Screening sheets that contain bismuth for a target electron affinity

Search among 9 sheets that contain bismuth for an electron affinity of 4.545 eV, tolerance 0.020 eV. Method: optB86b-vdW in VASP 6.6.1, one candidate per run. The crystal structures were relaxed beforehand with PBE+D3(BJ). Earlier runs already give the band gap for all candidates. See the table.

```
candidate,form,band gap (eV)
BiI3,2 layers,2.36
Bi4Te2Se3S,2 layers,0.40
BiAsTe2Se,single layer,0.74
BiSbTe2Se,2 layers,0.41
BiSbTeSe2,3 layers,0.47
Bi2Te3,single layer,1.05
Bi2S2O,2 layers,0.65
BiSbTe3,2 layers,0.45
BiSbSe3,single layer,0.71
```

Earlier results for sheets that contain bismuth show that a larger band gap mostly goes with a smaller electron affinity. This guides the choice.

Start: BiI3, with an electron affinity of 4.152 eV. Below target. Next candidate: Bi2Te3, whose band gap is smaller at 1.05 eV. Result: 4.463 eV. By a straight line through the last two results, the target lies near 0.70 eV in band gap. BiSbSe3 is closest at 0.71 eV. It gives 5.110 eV. The result is above target. We move to a larger band gap and pick BiAsTe2Se (0.74 eV). Result: 4.554 eV. The target was 4.545 eV. This crystal meets it, so the search stops.